Choosing the biaxial strain in the (001) plane that gives Al3Cu4 (C2/m) a wanted mean nearest-neighbour distance

This search concerns Al3Cu4 (C2/m) and its mean nearest-neighbour distance. The target is 2.574 Å, with a tolerance of 0.002 Å. The setting to vary is the biaxial strain in the (001) plane, and the runs use PET-OMat-S in UPET 0.3.1. The only settings that can be computed are -2, -1, 0, +1 and +2 %.

A first calculation at 0 % yields 2.559 Å. The last value was too low. It is known that stretching a crystal usually moves its atoms apart. We therefore try +1 %. With this setting the result is 2.567 Å. By a linear estimate, the target lies at about +1.9 %. We take the nearest available setting, +2 %. The result is 2.574 Å. The result falls inside the tolerance. The search is complete.